### The minimum direct gap of crystals of space group P-3m1: locating a target value

We have 12 crystals of space group P-3m1. We look for one with a minimum direct gap of 0.8 eV, within 0.1 eV. Each candidate is calculated separately with r2SCAN+rVV10, using VASP. Start with what is known. Earlier calculations give the following volumes per atom for the candidates.

| candidate | volume per atom (Å³) |
|---|---|
| BS | 13.86 |
| Ge2Bi2Se5 | 25.92 |
| In2Ge2O5 | 13.29 |
| BSe | 16.48 |
| HC | 6.31 |
| TiSnS4 | 21.24 |
| Ce2HfO6 | 12.36 |
| CaAg2S2 | 20.43 |
| BeS | 15.81 |
| Ge2P2Te5 | 26.22 |
| Pb2Bi2Se5 | 28.95 |
| Zr2SN2 | 14.51 |

To choose, we look at earlier results for crystals of space group P-3m1. There, a smaller minimum direct gap mostly goes with a larger volume per atom. For BeS, the first candidate, we get 5.2 eV. Too high. We move to a larger volume per atom and choose Pb2Bi2Se5 (28.95 Å³). This gives 0.7 eV. So this is the crystal we wanted. The search took two runs.